Calculations with SevenNet-0, run in SevenNet 0.13.0, are used to find the biaxial strain in the (10-10) plane that gives Si3Ge (P3m1) a volume per atom of 20.78 Å³ within 0.05 Å³. The available settings are limited to -2, -1, 0, +1 and +2 %, and no runs can be made at other values.

At 0 %, the first calculation yields 21.28 Å³. The value obtained is too high. Physically, stretching a crystal usually gives it more volume. The search accordingly proceeds to -1 %, with a result of 21.04 Å³. A linear estimate through the two latest runs gives about -2.1 %. The run at the nearest setting, -2 %, yields 20.80 Å³. The result lies within the tolerance of the target value, so the search is complete after three runs.